We search 13 crystals that contain gallium for a bulk modulus of 110.18 GPa within 2.00 GPa, calculating each candidate separately with PBE+D3(BJ) in the unnamed code.

The table below shows the formation energy of each candidate, as found in earlier calculations.

```
candidate   structure  formation energy (eV/atom)
Ga3SeS2          C2/m                       -0.67
Ga4TeSeS2        P3m1                       -0.54
Ga3InSe4       P2_1/m                       -0.52
GaAgO2         P4/mmm                       -0.69
GaIn3SeS3          Pm                       -0.58
GaS         NiAs type                       -0.49
AlGaTeSe         P3m1                       -0.43
GaInSe2           R3m                       -0.50
GaSe              R3m                       -0.56
Ga3InTe4         P3m1                       -0.29
GaIn3S4            Pm                       -0.62
Ga2In2Se3S       P3m1                       -0.52
GaInTe2        P6_3mc                       -0.27
```

For crystals that contain gallium, earlier results link a higher formation energy to a lower bulk modulus in most cases, and the choice of the next candidate follows this trend.

The search begins with GaS, which gives 71.17 GPa.

That is too low, so the next candidate has a lower formation energy: GaAgO2, at -0.69 eV/atom. It gives 111.16 GPa.

The result falls within the tolerance of the target, so this crystal is the one sought, found after two runs.